The question was at which pressure the volume per atom of ZrGe2SnO6 (R3m) comes to 13.585 Å³, within 0.050 Å³. We answered it with PBEsol calculations in VASP 6.6.1. Runs can be performed at 0, 3, 6 and 9 GPa, and at no other setting.

The first run, at 0 GPa, gave 13.970 Å³. So far the result is too high. It is known that pressure lowers the volume per atom. The search therefore moves to 6 GPa. There the value is 13.286 Å³.

A straight line through the last two runs reaches the target at about 3.4 GPa. The nearest available setting is 3 GPa, which gave 13.617 Å³. This lies within the tolerance of the target value. No further runs are needed.